A target formation energy among crystals that contain niobium

Target: a formation energy of -0.61 eV/atom, give or take 0.04 eV/atom. Candidates: 13 crystals that contain niobium. Method: PBE+D3(BJ) in VASP 6.6.1, one crystal per run. The table lists the volume per atom of every candidate, taken from earlier calculations.

```
candidate           volume per atom (Å³)
Nb2PdS6 (C2/m)                     18.45
NbVSe4 (P-6m2)                     20.26
ZrHfNb2O8 (Pmm2)                   10.82
NbInS4 (P-6m2)                     20.11
TiNb2Se2S4 (P-3m1)                 19.01
Ta2NbWSe2S6 (Pm)                   19.16
NbSnS4 (P2/m)                      21.04
TaNbW2S8 (Pmm2)                    18.04
LaNbN2Cl2 (R3m)                    18.84
Nb2WMoSe8 (Imm2)                   20.45
NbWTeS3 (Pmm2)                     19.67
NbMo3Se8 (Pmm2)                    19.96
TaNbTe2Se2 (P3m1)                  23.52
```

Earlier results for crystals that contain niobium show that those with a larger volume per atom mostly have a higher formation energy. That guides the choice here.

The first run, for NbWTeS3, gives -0.84 eV/atom. Too low, so we go to a larger volume per atom: Nb2WMoSe8 (20.45 Å³), which gives -0.72 eV/atom. The last two results, on a straight line, point to a volume per atom of about 21.16 Å³. NbSnS4 is closest with 21.04 Å³ and gives -0.75 eV/atom. That is further off, although the volume per atom of NbSnS4 pointed the other way. So the volume per atom is only a guide. The search continues. Since that is too low, we pick a crystal with a larger volume per atom, namely TaNbTe2Se2 at 23.52 Å³. It gives -0.59 eV/atom. That fits, so the search stops with this crystal after four runs.